Volume per atom of NiCu4AgSn2 (Pm) as a function of biaxial strain in the (010) plane

For NiCu4AgSn2 (Pm), we look for the biaxial strain in the (010) plane that gives a volume per atom of 14.65 Å³ within 0.02 Å³. The volume per atom is calculated with PBEsol, using GPAW 26.7.0. Only the following settings can be used in a run: -1, 0, +1 and +2 %.

We start at -1 %. The result is 14.22 Å³.

At this point the result is too low. It is known that stretching a crystal usually gives it more volume. Applying this, the next setting is +1 %, and the run gives 14.50 Å³.

A linear estimate from the last two runs puts the target near +2.1 %. We use the closest available setting, +2 %. It gives 14.65 Å³.

This is within the tolerance, so the search ends.